The aim is to find which of 11 films with (100) faces that contain selenium has a surface energy of 0.577 J/m², within 0.040 J/m². The surface energy is calculated with PET-OMAD-S in UPET, one candidate at a time.

The mean nearest-neighbour distance of each candidate is already known from earlier calculations and is listed in the table below.

\begin{tabular}{lrrr}
\hline
candidate & crystal structure & film & mean nearest-neighbour distance (Å) \\
\hline
TiSe(100) & Pnma & 12.8 Å & 2.49 \\
ZrHfSe4(100) & I-4m2 & 7.9 Å & 2.55 \\
CuBiSeO(100) & P4/nmm & 7.7 Å & 2.27 \\
Cd2HgSe2S(100) & Imm2 & 6.4 Å & 2.54 \\
Cd5TeSe2S2(100) & Imm2 & 8.6 Å & 2.54 \\
RuTeSe(100) & Pmn2\_1 & 9.9 Å & 2.44 \\
ZnTl2GeSe4(100) & I-42m & 11.9 Å & 2.60 \\
OsSbSe(100) & P2\_1/c & 11.7 Å & 2.47 \\
CdHg2Se2S(100) & Cmc2\_1 & 19.2 Å & 2.56 \\
Mg2Cd2HgTeSe4(100) & C2 & 4.8 Å & 2.53 \\
Bi2SeO2(100) & I4/mmm & 7.7 Å & 2.30 \\
\hline
\end{tabular}

The search is guided by a trend seen in earlier results for films with (100) faces that contain selenium, where a larger mean nearest-neighbour distance mostly comes with a lower surface energy. Starting with ZnTl2GeSe4(100), we obtain 0.184 J/m². The value is below the target. The next candidate therefore has a smaller mean nearest-neighbour distance: TiSe(100), at 2.49 Å, gives 1.469 J/m². A straight line through the last two results puts the target at a mean nearest-neighbour distance of about 2.57 Å. Of the candidates left, CdHg2Se2S(100) (2.56 Å) comes nearest, and it gave 0.162 J/m². As the result falls short of the target, we turn to a crystal with a smaller mean nearest-neighbour distance, namely Mg2Cd2HgTeSe4(100) (2.53 Å), which yields 0.549 J/m². This is the crystal the search was looking for, so no further candidates need to be checked.